**Finding a crystal with a required substitution energy among cadmium-doped crystals**

The task is to find, among 17 cadmium-doped crystals, a crystal whose substitution energy is 0.93 eV, allowing a deviation of 0.20 eV. We calculate the candidates one after another with PBEsol in VASP. For each candidate, the distance to the site's neighbours is known from earlier calculations and is shown below.

```
candidate   crystal structure                                                               defect  mean distance to neighbours (Å)
Al2GaInO6                  R3                                           Cd-doped, cell of 40 atoms                           2.2331
MnCuSb                  I-4m2                                           Cd-doped, cell of 24 atoms                           2.6051
Zn6SeS5                  P3m1                                           Cd-doped, cell of 36 atoms                           2.5209
AlCoAg                   P3m1                                           Cd-doped, cell of 27 atoms                           2.8511
Al5Mo                  P6_322                                           Cd-doped, cell of 36 atoms                           2.8317
La2Al6AgAu               P4mm                                           Cd-doped, cell of 30 atoms                           2.7218
GaInSbP                    Pm                                           Cd-doped, cell of 32 atoms                           2.6671
ZnGa2S4                   I-4                                           Cd-doped, cell of 35 atoms                           2.5041
AgAu                     R-3m                                           Cd-doped, cell of 32 atoms                           2.8948
Al5Ag                    C2/m                                           Cd-doped, cell of 36 atoms                           2.8975
AlGa3O6                    R3                                           Cd-doped, cell of 40 atoms                           2.1870
Al2GaInSb4               P222                                           Cd-doped, cell of 32 atoms                           3.1112
Al3GaO6                    R3                                           Cd-doped, cell of 40 atoms                           2.1894
Ti4Sb3                  I-43d                                           Cd-doped, cell of 28 atoms                           2.8629
InAuTe2                  P3m1                                           Cd-doped, cell of 36 atoms                           2.8574
Ba2MgInGe2               Pmm2                                           Cd-doped, cell of 24 atoms                           2.6446
BaAl4                  I4/mmm  Cd-doped, −1.5% biaxial strain in the (001) plane, cell of 25 atoms                           2.7335
```

Among cadmium-doped crystals, a larger distance to the site's neighbours has mostly gone together with a lower substitution energy in earlier results. This helps us decide which candidate to try next. The first candidate is Cd-doped AlGa3O6, with a calculated substitution energy of 4.41 eV. This is too high, so we next choose a crystal with a larger distance to the site's neighbours: Cd-doped BaAl4, whose distance to the site's neighbours is 2.7335 Å. It gives -0.06 eV. Assuming a straight line through the two most recent points, the target should correspond to a distance to the site's neighbours of about 2.6125 Å. We therefore calculate Cd-doped MnCuSb, whose distance to the site's neighbours of 2.6051 Å is closest, and obtain 0.82 eV. This is the crystal we were looking for, and the search ends here after three runs.